**Search for a specified formation energy in crystals of space group C2/m**

Which of 10 crystals of space group C2/m has a formation energy of -0.242 eV/atom, within 0.050 eV/atom? We answer this by calculating the formation energy of one candidate after another with PBEsol in VASP 6.6.1.

The following table lists the volume per atom of the candidates, taken from earlier calculations.

| candidate | volume per atom (Å³) |
|---|---|
| HfNb | 19.3 |
| YCu3Au2O6 | 14.7 |
| GaIn2Te3 | 27.7 |
| ZrHfNb4N6 | 10.9 |
| TaNbV2C4 | 9.9 |
| Tl2BiSbS4 | 25.5 |
| TaAlO4 | 11.8 |
| Cs2SiSe4 | 34.8 |
| Ti5TaC6 | 10.1 |
| SrCaAu4As4 | 21.2 |

Earlier results for crystals of space group C2/m link a larger volume per atom to a higher formation energy in most cases, and the candidates are chosen accordingly.

The first candidate is YCu3Au2O6, with a calculated formation energy of -0.915 eV/atom.

This is below the target, so a crystal with a larger volume per atom is next: SrCaAu4As4, with 21.2 Å³. It gives -0.492 eV/atom.

A straight line through the last two results puts the target at a volume per atom of about 25.0 Å³. Of the remaining candidates, Tl2BiSbS4 comes nearest (25.5 Å³), and it gives -0.382 eV/atom.

The value is too low. We therefore turn to GaIn2Te3, whose volume per atom is larger at 27.7 Å³, and obtain -0.256 eV/atom.

It is the crystal that was looked for, and the search ends here.